Here we go through 10 crystals of space group Pmm2, calculating the density of states near the Fermi level of one at a time with optB88-vdW in SIESTA, until one reaches 0.806 states/eV per atom within 0.030 states/eV per atom. The crystal structures were relaxed beforehand with PBEsol. We already know the mean atomic mass of all candidates. It is listed here.

```
candidate,mean atomic mass (u)
MnFe2Ni4Pt,74.56
CoNiPd2,82.62
Fe2CoNi4Pt,75.06
Fe2Ni4PdPt,81.00
Fe2Ni4PtIr,91.72
TiCo2Ag,68.40
NiPd2Rh,93.61
Co2NiAg,71.11
Co2AgIr,104.49
NiPd2Pt,116.65
```

For crystals of space group Pmm2, earlier results suggest that the mean atomic mass and the density of states near the Fermi level tend to rise together. That helps in choosing which candidate to try. First we calculate Fe2Ni4PtIr and obtain 1.012 states/eV per atom. The result is above the target. Next is Fe2Ni4PdPt, with a lower mean atomic mass of 81.00 u, which gives 0.788 states/eV per atom. This is the crystal we were after, which ends the search after two runs.